The target is a density of states near the Fermi level of 0.517 states/eV per atom for ReMoS4 (P-6m2), with a tolerance of 0.005 states/eV per atom. The pressure is varied between runs, each calculated with PBE+D3(BJ) in GPAW. At settings other than 0, 2, 4 and 6 GPa, no runs could be done.

The first run, at 0 GPa, gives 0.559 states/eV per atom. The first run was made at one end of the available range of settings, and its value was too high. Only settings on one side therefore remain, and the next run, at 4 GPa, gives 0.481 states/eV per atom.

By a linear estimate based on the last two runs, the target lies at about 2.2 GPa. The next run is therefore at 2 GPa, with the result 0.514 states/eV per atom. With this value the tolerance is met, and the search is complete.